Which of 9 crystals that contain gold has a maximum atomic spin moment of 1.710 μB, within 0.100 μB, is determined by calculating the maximum atomic spin moment for one candidate at a time with PBE in FLEUR. Values of density of states near the Fermi level from earlier calculations are available for all candidates. They are given below.

```
candidate,structure,DOS within 0.2 eV of the Fermi level (states/eV per atom)
CrAuTe2,P-3m1,0.351
MnAuSn,half-Heusler,0.286
VAu4,I4/m,0.903
MnAuSi,half-Heusler,0.210
MnAuSb,half-Heusler,0.474
TiAu,Pmma,0.874
Mn2ZnAu,P4/mmm,0.608
MnAu4,I4/m,0.325
Ni7Au,P4/mmm,1.722
```

Earlier results for crystals that contain gold show that those with a higher density of states near the Fermi level mostly have a smaller maximum atomic spin moment. For crystals that contain gold, this is used to guide the choice. The first candidate is TiAu, with a calculated maximum atomic spin moment of 0.690 μB. A lower density of states near the Fermi level is sought because the last value is too low. The candidate MnAuSb (0.474 states/eV per atom) is taken and gives 4.159 μB. As the last value lies above the target, Mn2ZnAu, with a higher density of states near the Fermi level of 0.608 states/eV per atom, follows. It yields 3.637 μB. The search is closed without a match. A density of states near the Fermi level between 0.608 states/eV per atom and 0.874 states/eV per atom is called for by the results and the search rule, but none of the untried candidates lies in that interval. The nearest value was found for TiAu (0.690 μB).